**Which pressure gives SrCaZr2O6 (Imm2) the wanted lattice parameter a**

For SrCaZr2O6 (Imm2), we look for the pressure at which the lattice parameter a equals 5.6454 Å to within 0.0100 Å. Each run uses LDA in ABINIT. Calculations can be done at 0, 5, 10, 15 and 20 GPa only, which sets the resolution of the answer.

The search begins at 0 GPa, which gives 5.7115 Å. The value so far is too high. Since pressure usually shortens the lattice parameters, the next run moves to 10 GPa. It gives 5.5949 Å. The straight line through the last two results meets the target at roughly 5.7 GPa. Running at the nearest setting, 5 GPa, gives 5.6508 Å. That meets the target of 5.6454 Å within the tolerance. The search ends after three runs.

The runs from this report are summarised below in the order they were made.

| pressure (GPa) | a (Å) |
|---|---|
| 0 | 5.7115 |
| 10 | 5.5949 |
| 5 | 5.6508 |